## Selecting crystals that contain selenium by longitudinal speed of sound

Target: a longitudinal speed of sound of 3.09 km/s (within 0.08 km/s) among 11 crystals that contain selenium. Candidates are calculated one at a time with Stillinger-Weber using LAMMPS. The following values of mean nearest-neighbour distance come from earlier calculations on the candidates.

| candidate | structure | mean nearest-neighbour distance (Å) |
|---|---|---|
| ZnCd2HgSe4 | Cm | 2.5407 |
| ZnHg3TeSe2S | Amm2 | 2.5549 |
| Zn8Cd2Te5Se4S | Pm | 2.5051 |
| Zn6TeSe4S | P3m1 | 2.4513 |
| HgSe | wurtzite | 2.6343 |
| Zn2HgSeS2 | P3m1 | 2.4139 |
| ZnCd2Te2Se | P3m1 | 2.6393 |
| Hg3TeSe2 | P3m1 | 2.6589 |
| Hg2TeSe | P3m1 | 2.6772 |
| Cd2HgTe2Se | P3m1 | 2.7063 |
| Zn4TeSeS2 | P3m1 | 2.4161 |

The candidates are crystals that contain selenium. Earlier results for crystals that contain selenium indicate that a larger mean nearest-neighbour distance mostly comes with a lower longitudinal speed of sound, and this guides which candidate is tried. The search begins with Hg2TeSe, whose longitudinal speed of sound comes out at 2.88 km/s. The result falls short of the target. Next is Hg3TeSe2, whose mean nearest-neighbour distance is smaller at 2.6589 Å, and it gives 2.91 km/s. The last two results, joined by a straight line, point to a mean nearest-neighbour distance of about 2.5491 Å. Of the remaining crystals, ZnHg3TeSe2S (2.5549 Å) is nearest, with 3.34 km/s. Linear estimate: a mean nearest-neighbour distance of about 2.6154 Å. The nearest remaining candidate, HgSe (2.6343 Å), gives 3.05 km/s. This crystal is the one sought, and the search ends after four runs.